The search described here concerns the biaxial strain in the (110) plane at which the density of Te (Pm-3m) attains 6.845 g/cm³, allowing a deviation of 0.004 g/cm³. It relies on calculations with MS2, run in GPAW. The set of permitted settings comprises -1.5, -0.75, 0, +0.75 and +1.5 % and nothing beyond these.

An initial calculation at 0 % yields 6.888 g/cm³. It is known that stretching a crystal usually lowers its density. As the value at this stage is too high, the search proceeds to +0.75 %, which gives 6.858 g/cm³. Since the previous change was in the right direction but too small, the setting is advanced to +1.5 %, where the result is 6.847 g/cm³. The result is therefore close enough to the target of 6.845 g/cm³, and the search ends after three runs.

For reference, the runs are tabulated below in the order of their execution.

```
strain (%)  density (g/cm³)
0                     6.888
0.75                  6.858
1.5                   6.847
```